We look for the pressure that brings the density of CaMoO3 (cubic perovskite) to 4.984 g/cm³, with a tolerance of 0.020 g/cm³, using PBE calculations in Quantum ESPRESSO. Calculations are possible at 0, 3, 6 and 12 GPa, but not at any setting in between.

A first run at 0 GPa yields 4.943 g/cm³. Our value is too low. It is known that pressure raises the density, so the search continues with 6 GPa. This gives 5.093 g/cm³. From a straight line through the two most recent points, the target lies near 1.6 GPa. At 3 GPa, the nearest available setting, the result is 5.020 g/cm³. The target of 4.984 g/cm³ lies between the results for 0 GPa and 3 GPa, which are neighbouring settings, but neither result falls within the tolerance. The closer of the two is 3 GPa, with 5.020 g/cm³. A straight line between the two results would reach the target at about 1.6 GPa.

All of the runs mentioned in this section are set out in the table below, in order of when they were carried out.

| pressure (GPa) | density (g/cm³) |
|---|---|
| 0 | 4.943 |
| 6 | 5.093 |
| 3 | 5.020 |